The aim is to find the share of Si replaced by In that brings the lattice parameter c of Si2GeC (Pmn2_1) to 5.255 Å, within 0.060 Å. Each run is a PBEsol calculation in GPAW. For reference, the available settings are 0, 6.25, 12.5 and 25 %, and no others.

Starting at 25 %, the calculation gives 5.363 Å. A value above the target at the outermost setting leaves settings on one side only. The next, 6.25 %, yields 4.976 Å.

Since the runs at 6.25 % and 25 % bracket the target, we try 12.5 %, which lies between them. The result is 5.070 Å. Between 12.5 % and 25 %, two adjacent settings, the result passes the target of 5.255 Å without landing within the tolerance. The nearer one is 25 %, which gives 5.363 Å. A linear estimate places the target at about 20.4 %.